This search varies the biaxial strain in the (110) plane for GeSe2 (I-42d). The target strain normal to the plane is -2.9 %, within 0.3 %. Each run is a calculation with PBEsol in VASP 6.6.1. Calculations can be done at -3, -1.5, +1.5 and +3 % and at no other setting.

The search starts at +1.5 %. The result is -1.6 %.
The value is too high. We know that a crystal that is stretched in a plane usually gets thinner across it. So we move to +3 %. The result is -2.9 %.
This is within the tolerance. The search ends.